Among 11 crystals that contain magnesium, one with a volume per atom of 31.5 Å³, within 0.8 Å³, was searched for by calculating candidates one by one with PBE in VASP.

Each candidate's mean atomic mass, known in advance, appears in the table below.

| candidate | structure | mean atomic mass (u) |
|---|---|---|
| Mg5HgO6 | P2/m | 34.84 |
| MgO | rock salt | 20.15 |
| Mg17Zn11Ni | Cm | 41.07 |
| Mg2Mn2AuRu | P6_222 | 76.09 |
| MgMn3F8 | Immm | 28.43 |
| Mg2Zn3Te4Se | R3m | 83.41 |
| MgZrB2O6 | R-3 | 23.31 |
| MgSnN2 | R3m | 42.76 |
| Mg3Zn5Te8 | Cm | 88.79 |
| Mg3CdO4 | C2/m | 31.17 |
| MgInAg2 | Heusler | 88.72 |

In earlier results for crystals that contain magnesium, those with a higher mean atomic mass were mostly found to have a larger volume per atom, and the candidates were selected accordingly. Starting with Mg2Mn2AuRu, we obtain a volume per atom of 18.0 Å³. Being too low, the value calls for a higher mean atomic mass. For Mg3Zn5Te8, with 88.79 u, the result is 31.4 Å³. Since its value matches the target of 31.5 Å³ within the tolerance, this crystal is the one that was looked for.